We looked for a crystal among 11 crystals of space group P4/nmm whose maximum zone-centre phonon frequency without LO shift is 382.61 cm⁻¹, with a tolerance of 20.00 cm⁻¹. Each candidate was calculated in turn with PBEsol in the unnamed plane-wave code.

For each candidate, the mean nearest-neighbour distance is known from previous calculations:

```
candidate   mean nearest-neighbour distance (Å)
ThSbTe                                   3.1816
ZrCoGe2                                  2.5347
TiWN                                     2.1305
BaSrHfSnO6                               2.2176
LaFeSi                                   2.5304
YInPt2P                                  2.6293
TiMnCo4Pb2                               2.6114
Lu2BiAs                                  2.7510
CaPdBN                                   1.8352
NaHgP                                    2.7846
HfTaC2                                   2.2175
```

Our choice was guided by earlier results for crystals of space group P4/nmm, where those with a larger mean nearest-neighbour distance mostly have a lower maximum zone-centre phonon frequency without LO shift. We started with NaHgP, which gives 264.13 cm⁻¹. That falls short of the target. Moving to a smaller mean nearest-neighbour distance, we tried YInPt2P at 2.6293 Å, which gives 348.74 cm⁻¹. A linear estimate based on the last two results gives a mean nearest-neighbour distance of about 2.5671 Å. Of the remaining crystals, ZrCoGe2 is closest at 2.5347 Å, and its result is 312.22 cm⁻¹. Against our rule of thumb, ZrCoGe2 ends up further from the target. This shows that the mean nearest-neighbour distance is not the only thing that counts, so we continued the search. Being too low, the result pointed to a crystal with a smaller mean nearest-neighbour distance. That was LaFeSi, at 2.5304 Å, with a result of 389.63 cm⁻¹. This crystal fits the target of 382.61 cm⁻¹, and the search ends after four runs.